The aim is to find the isotropic strain at which BaAg2GeS4 (I-42m) has a minimum direct gap of 1.22 eV, within 0.01 eV. The minimum direct gap is calculated with PBE in the unnamed code. Calculations are available only at 0, +0.75, +1.5, +2.25 and +3 %.

At +1.5 %, the first run yields 1.31 eV.

The result is too high. With only one point the direction is unknown, so the next run is at +3 %, giving 1.40 eV.

A linear estimate from the last two runs places the target near 0.00 %. The closest setting that can be run is 0 %, and it gives 1.22 eV.

The result lies within the tolerance, so the search stops here.